### Screening of crystals that contain thallium for a target refractive index

Using Quantum ESPRESSO and PBEsol, the refractive index of 12 crystals that contain thallium is calculated one candidate at a time until a value of 2.013 within 0.040 is found. For each candidate, the minimum direct gap has been obtained in earlier calculations. The values are as follows.

| candidate | minimum direct gap (eV) |
|---|---|
| TlI (rock salt) | 1.8 |
| TlBr (rock salt) | 1.8 |
| NbTlF8 (Amm2) | 2.1 |
| TlCl (CsCl type) | 1.8 |
| KTlBr2 (P-3m1) | 3.1 |
| NbTl3Se4 (I-43m) | 1.8 |
| Tl2SnCl6 (Fm-3m) | 2.3 |
| AlTlO2 (Fd-3m) | 2.4 |
| KTlI2 (P-3m1) | 2.8 |
| CsTiTlF6 (P3m1) | 4.2 |
| CsNaYTlCl6 (F-43m) | 4.3 |
| ScTlF4 (P4/mmm) | 4.4 |

The choice is guided by earlier results for crystals that contain thallium, in which a larger minimum direct gap mostly came with a lower refractive index.

For TlI, the first candidate, a refractive index of 2.575 is obtained. With the result too high, KTlI2 is calculated next, as its minimum direct gap of 2.8 eV is larger. The value obtained is 2.038. This result is close enough to 2.013, and the crystal is taken as the one sought. In total, two runs were made.